**Mean nearest-neighbour distance of GaIn2Sb2P (I-4m2) against share of In replaced by Al, aiming for a target value**

The question is at what share of In replaced by Al the mean nearest-neighbour distance of GaIn2Sb2P (I-4m2) reaches 2.5543 Å, to within 0.0050 Å. It is answered by calculations with PBEsol in the unnamed plane-wave code. Worth bearing in mind that runs are limited to 0, 25, 50, 75 and 100 %.

A first calculation at 75 % comes out at 2.5376 Å.

Too low so far. A second run at 100 % is needed to see which way to move. Result: 2.5267 Å.

A straight line through the last two runs reaches the target at about 37 %. The nearest setting available is 25 %, which gives 2.5716 Å.

On a straight line through the last two results, the target would lie at about 54 %. The nearest setting to hand is 50 %. It gives 2.5556 Å.

This meets the target of 2.5543 Å to within the tolerance, and the search ends.